The biaxial strain in the (001) plane at which Mg2Zn5O7 (Cm) attains a chosen mean nearest-neighbour distance

We next determine the biaxial strain in the (001) plane that gives Mg2Zn5O7 (Cm) a mean nearest-neighbour distance of 1.9690 Å, within 0.0010 Å, through a series of rigid-ion Morse calculations in LAMMPS 22 Jul 2025. Runs are available at -2.4, -1.2, 0, +1.2 and +2.4 % and at no other settings.

A first run at -1.2 % returns 1.9587 Å. The value so far is too low. Since stretching a crystal usually moves its atoms apart, the next run moved to 0 %, which gave 1.9661 Å. We are closer now but not there yet, so we went on to +1.2 % and found 1.9729 Å. No available setting meets the tolerance. The target of 1.9690 Å lies between the results for the neighbouring settings 0 % and +1.2 %, but neither is close enough. The nearer of the two is 0 %, at 1.9661 Å, and a straight line between the two results reaches the target at about +0.5 %.